Take Ti2N (rutile). We change its strain along [110] under uniaxial stress until the uniaxial stress is −1.3 GPa, within 0.1 GPa. The calculations are GFN1-xTB, done in tblite 0.8.0. There are runs at -1.5, -0.75, +0.75 and +1.5 %. Those are the only settings we can use.

At −0.75 %, the first run gives −0.6 GPa.

Right now we are too high. From physics, more stretching needs more tensile stress. So the next run should use −1.5 %. That run gives −1.4 GPa. This is close enough to −1.3 GPa. We are done, after two runs.